Target: a volume per atom of 28.906 Å³ for Cu5AuI6 (P3m1), within 0.050 Å³. The setting to vary is the biaxial strain in the (11-20) plane. All runs use MACE-MPA-0 in MACE 0.3.16. Settings are fixed in advance. They are -2, -1, 0, +1 and +2 %, and runs are possible at these only.

First run: at 0 %, the value is 29.150 Å³.

The value so far is too high. It is known that stretching a crystal usually gives it more volume. The next setting is therefore −2 %. It gives 28.646 Å³.

A straight line through the last two runs reaches the target at about −1.0 %. The nearest available setting is −1 %. It gives 28.895 Å³.

This is within the tolerance. The search ends.